We want the in-plane stress of GeSnTe2 (C2/m) to come to 0.872 GPa, give or take 0.090 GPa, and we look for the biaxial strain in the (100) plane that does this. Each run is an r2SCAN calculation in the unnamed plane-wave code. Keep in mind that runs are possible only at -1.5, -0.75, +0.75 and +1.5 %.

We start at -1.5 % and obtain -1.001 GPa. At this point the value is too low. Recall that more stretching needs more tensile stress. Following this, we move to -0.75 %, which gives -0.503 GPa.

From the last two runs, a straight line suggests +1.32 %. We take the nearest available setting, +1.5 %, and obtain 0.887 GPa. This is close enough to 0.872 GPa, so the search is complete after three runs.

Here are the runs from this section once more, in the order in which they were done.

```
strain (%)  in-plane stress (GPa)
-1.5                       -1.001
-0.75                      -0.503
1.5                         0.887
```